## A worked example: screening crystals of space group R3 by effective hole mass

We have 11 crystals of space group R3, and we want to find one with an effective hole mass of 1.521 mₑ, within 0.050 mₑ. The effective hole mass is calculated with LDA in VASP 6.6.1, one candidate at a time. Before we begin, it helps to look at the minimum direct gap of each candidate. The values come from earlier calculations and are shown below.

| candidate | minimum direct gap (eV) |
|---|---|
| Mg6TeSe5 | 2.31 |
| Al3GaO6 | 5.18 |
| Zn4CdSnO6 | 1.63 |
| Al3GaS6 | 2.11 |
| MgZn4CdO6 | 0.91 |
| Al2GaInS6 | 1.85 |
| HfPbBi2O6 | 2.27 |
| Mg2TiGeO6 | 3.34 |
| NaLiNb2O6 | 3.07 |
| Al3GaSe6 | 0.85 |
| TiPbBi2O6 | 2.17 |

Let us use what is already known about crystals of space group R3. For these crystals, earlier results show that a larger minimum direct gap mostly comes with a larger effective hole mass, and this helps us decide which candidate to try.

Our first choice is Zn4CdSnO6, and the calculation gives 0.645 mₑ.

Too low, so next comes Mg2TiGeO6 with a larger minimum direct gap of 3.34 eV, giving 1.553 mₑ.

That is within the tolerance, which means we have found the crystal we wanted.